Finding the right share of Sn replaced by Pb for a target formation energy of Sn3O4 (P2_1/c)

Using r2SCAN+rVV10 in VASP, we search for the share of Sn replaced by Pb that gives Sn3O4 (P2_1/c) a formation energy of -1.18 eV/atom, within a tolerance of 0.03 eV/atom. Calculations can be done at 0, 16.7, 66.7, 83.3 and 100 % and at no other settings.

We start at 16.7 % and get -1.48 eV/atom.

This lies below the target. To see which way the value moves, we run at 0 % as well and get -1.68 eV/atom.

Wrong direction. Going to the other side, at 66.7 %, we get -1.41 eV/atom.

That step went the right way but not far enough, so we go further, to 83.3 %. It gives -1.37 eV/atom.

Closer, but short of the target, so the next run is at 100 %, a bit further. Result: -1.18 eV/atom.

That meets the target, so we stop after five runs.